Which of the 10 crystals that contain phosphorus has a band gap of 2.4 eV, within 0.1 eV? We calculate the band gap of one candidate after another with PBE in FLEUR. Before these calculations, the structures were relaxed with r2SCAN, which is not the method used for the values themselves. Each candidate's mean atomic mass is known already. These values are listed below.

| candidate | mean atomic mass (u) |
|---|---|
| B6P (R-3m) | 13.69 |
| AlIn2SbP2 (I-4m2) | 73.39 |
| AlIn2As2P (I-4m2) | 72.91 |
| KIn2PC (P4mm) | 62.34 |
| BP (wurtzite) | 20.89 |
| GaAlP2 (P-4m2) | 39.66 |
| Hg3Sb2P4 (P-43m) | 107.69 |
| Mg3P2 (Pn-3m) | 26.97 |
| AlIn2PN2 (I-4m2) | 52.60 |
| In2BiP (R3m) | 117.40 |

Since earlier results for crystals that contain phosphorus show that a higher mean atomic mass mostly comes with a smaller band gap, we choose the next candidate with this in mind.

1. We start with AlIn2SbP2 and obtain a band gap of 0.4 eV.
2. As this falls short, the next choice is BP, whose mean atomic mass of 20.89 u is lower, and its result is 1.0 eV.
3. The value is too low. A lower mean atomic mass should help, so we take B6P, whose mean atomic mass is 13.69 u, and obtain 2.5 eV.

We have therefore found the crystal in question and can stop here.